## Finding the biaxial strain in the (001) plane at which Ga2O3 (Pbcn) reaches the wanted mean nearest-neighbour distance

Using PBEsol in VASP, I looked for the biaxial strain in the (001) plane that brings the mean nearest-neighbour distance of Ga2O3 (Pbcn) to 1.954 Å, to within 0.001 Å. Keep in mind that we can run it at -2.4, -1.2, 0, +1.2 and +2.4 %, and at no other setting.

The first run was at 0 %, with a result of 1.943 Å. Up to now the value is too low. It is known that stretching a crystal usually moves its atoms apart. Following that, the search moves on to +1.2 %, where the result is 1.949 Å. Going by a straight line through the last two points, the target should be reached near +2.2 %. The nearest available setting, +2.4 %, gave 1.954 Å. That meets the target within the tolerance, so there was no need to go further. In all, the search used three runs.

Here are all the runs described above, in the order I made them.

| strain (%) | mean nearest-neighbour distance (Å) |
|---|---|
| 0 | 1.943 |
| 1.2 | 1.949 |
| 2.4 | 1.954 |